This section describes a search for the thickness of a film with (110) faces that brings the surface energy of SnSe (rock salt) to 0.311 J/m², within a tolerance of 0.010 J/m². All runs used r2SCAN in VASP. The setting can take only the values 6.3, 10.5, 14.7 and 18.9 Å, and no other values were available for the calculations.

At 6.3 Å, the first calculation yields 0.514 J/m². Because the first run was made at an extreme setting and its value came out too high, the search can move in one direction only. With 10.5 Å, the result is 0.399 J/m². Moving in the same direction, but further, to 14.7 Å, gives 0.344 J/m². The value approached the target without reaching it, so the next run is further along, at 18.9 Å. This yields 0.311 J/m². This is within the tolerance, so the search is complete.

For reference, every run discussed so far is collected in the following table in the order it was made.

<table>
<tr><th>thickness (Å)</th><th>surface energy (J/m²)</th></tr>
<tr><td>6.3</td><td>0.514</td></tr>
<tr><td>10.5</td><td>0.399</td></tr>
<tr><td>14.7</td><td>0.344</td></tr>
<tr><td>18.9</td><td>0.311</td></tr>
</table>